The task is to find the share of Se replaced by As at which the maximum gap near the Fermi level of ZnSe (wurtzite) reaches 1.10 eV, within 0.05 eV. Each run is a PBEsol calculation in Quantum ESPRESSO 7.5. Runs are available only at the following settings: 0, 5.56, 12.5 and 25 %.

At 0 %, the first run yields 1.28 eV. With the first run at an end of the range and its value too high, only one direction is left to explore. The workflow continues with 5.56 %: 1.13 eV. This is within the tolerance of the target, and the search ends after two runs.